**NbW2MoS8 (Pmm2): biaxial strain in the (010) plane required for a target density**

Calculations with r2SCAN+D3(BJ) in VASP 6.6.1 serve to find the biaxial strain in the (010) plane at which the density of NbW2MoS8 (Pmm2) equals 6.09 g/cm³ within 0.02 g/cm³. Calculations are available only at 0, +1, +2 and +3 %.

Starting at 0 %, the result is 6.19 g/cm³. The result is too high, and because stretching a crystal usually lowers its density, the search moves to +1 %, where the value is 6.08 g/cm³.

The search thus ends after two runs, the target of 6.09 g/cm³ being met within the tolerance. Interpolation between the runs puts exactly 6.09 g/cm³ at about +0.91 %.